The task is to find which of 10 crystals of two elements has a mean nearest-neighbour distance of 2.76 Å, within 0.01 Å. The mean nearest-neighbour distance is computed with GFN1-xTB in tblite, one candidate at a time. We already have the mean atomic mass for all candidates, as listed here.

```
candidate    structure  mean atomic mass (u)
Ge7Sn             P3m1                  78.4
TiW7              Cmmm                 166.8
AlAs          P4_2/mnm                  51.0
SiGe              C2/m                  50.4
NbRu11             R32                 100.4
SnC11            P-6m2                  20.9
SiSn3            P-4m2                  96.1
Ge2Sn         I4_1/amd                  88.0
AlAs       zinc blende                  51.0
SiGe3             C2/m                  61.5
```

We rely on a trend seen earlier for crystals of two elements: where the mean atomic mass is higher, the mean nearest-neighbour distance is mostly larger as well. This helps decide which candidate comes next.

First up is Ge7Sn, with a calculated mean nearest-neighbour distance of 2.51 Å. That is below the target, so the next candidate should have a higher mean atomic mass: NbRu11, whose mean atomic mass is 100.4 u. It gives 2.68 Å. Since the value is too low, the next choice is TiW7, whose mean atomic mass of 166.8 u is higher. It yields 2.76 Å. That result is within the tolerance, so this crystal is the one sought.